### Target density within a set of crystals that contain nitrogen

Which of 11 crystals that contain nitrogen has a density of 8.891 g/cm³, within 0.400 g/cm³? We calculate the density for one candidate at a time, with r2SCAN in the unnamed code. The mean atomic mass of each candidate is already known:

```
candidate    structure  mean atomic mass (u)
GaAlN2           P-4m2                    31
InN        zinc blende                    64
HfN          NiAs type                    96
Ta2N         CdI2 type                   125
BN              P6_3mc                    12
B4As3N           P-43m                    35
GaIn2N3          I-4m2                    57
Ga2PN            I-42d                    46
LuYN2           P4/mmm                    73
Mn3SbN           Pm-3m                    60
Ga3P2N            P3m1                    48
```

For crystals that contain nitrogen, earlier results link a higher mean atomic mass mostly to a higher density. The next candidate is chosen accordingly. We start with InN. Its density comes out as 6.848 g/cm³. Below target. The next candidate, LuYN2, has a higher mean atomic mass of 73 u and gives 8.655 g/cm³. This is the crystal that was looked for, and the search ends.